Target for Ni3Sn4 (C2/m): mean nearest-neighbour distance of 2.54 Å, tolerance 0.01 Å. The setting varied is pressure. Calculations use PBEsol in the unnamed code. The grid of settings is fixed at 0, 5, 10, 15 and 20 GPa, so every run has to use one of these.

First run at 0 GPa gives 2.57 Å. As pressure usually brings the atoms closer together, a value that is too high calls for a step toward 10 GPa. That run gives 2.51 Å. Drawing a line through the last two results gives about 5.0 GPa. At 5 GPa the result is 2.54 Å. This result is close enough to 2.54 Å, and the search ends.